Which pressure brings the minimum direct gap of HfSnO4 (P-4m2) to 2.146 eV? We accept anything within 0.010 eV. To find out, we run PBEsol in PySCF 2.15.1. All structures had already been relaxed with r2SCAN. The values here were calculated on those structures. There are runs at 0, 3, 6, 9 and 12 GPa. Those are the only settings we can use.

At 0 GPa, the first run gives 1.995 eV. At the extreme setting used first, the computed value is too low. The remaining settings lie on a single side, and 6 GPa is taken next. It gives 2.147 eV.

That is close enough to the target. The search took two runs. Interpolating between the runs, exactly 2.146 eV would come at about 5.96 GPa.